This section searches 13 crystals that contain oxygen for a density of 4.51 g/cm³ within 0.20 g/cm³. Each candidate is calculated in turn with r2SCAN in VASP 6.6.1. For all candidates, the mean atomic mass is known in advance, as the following table shows.

\begin{tabular}{lrr}
\hline
candidate & structure & mean atomic mass (u) \\
\hline
NaLaSn2O6 & P4/mmm & 49.5 \\
Li2BiSbO6 & P4/m & 44.1 \\
Sr2HfNbO6 & P4/mmm & 54.3 \\
ZnHgO2 & Cmmm & 74.5 \\
Na3LiTa4O12 & R32 & 49.6 \\
Ti2SnPb3O9 & P4/mmm & 65.3 \\
Zr2SiGeO8 & C2/m & 34.3 \\
MnGeO3 & R-3 & 35.1 \\
MgZnCd2O4 & Cmc2\_1 & 47.3 \\
LiLuO2 & I4\_1/amd & 53.5 \\
ScInSiGeO7 & C2 & 33.9 \\
BaTa2Bi2O9 & I4/mmm & 75.8 \\
RbCuO & I4/mmm & 55.0 \\
\hline
\end{tabular}

The choice follows a trend from earlier results for crystals that contain oxygen: where the mean atomic mass is higher, the density is mostly higher as well. We begin with MgZnCd2O4, which gives 5.62 g/cm³. We continue with MnGeO3, whose mean atomic mass is lower at 35.1 u, because the last result is too high. This yields 5.58 g/cm³. To bring the result down, we take a crystal with a lower mean atomic mass, namely ScInSiGeO7 at 33.9 u. Its result is 4.57 g/cm³. The result matches the target within the tolerance, which identifies this crystal as the one sought.